Tuning the band gap of ZnSe (zinc blende) through the pressure

The aim is to find the pressure at which ZnSe (zinc blende) has a band gap of 1.402 eV, to within 0.006 eV. The runs use PBEsol+D3(BJ) in GPAW 26.7.0. The geometries used here had been relaxed with PBEsol first. The available settings are 0, 0.5, 1, 1.5 and 2 GPa, and no others.

Run one is at 1.5 GPa and yields 1.373 eV. The value is below the target. To see which way the setting acts, we try 0.5 GPa and get 1.313 eV.

Drawing a straight line through the last two results gives roughly 1.98 GPa. The nearest setting we can use is 2 GPa, and it gives 1.402 eV. That matches 1.402 eV within the tolerance, so no more runs are needed.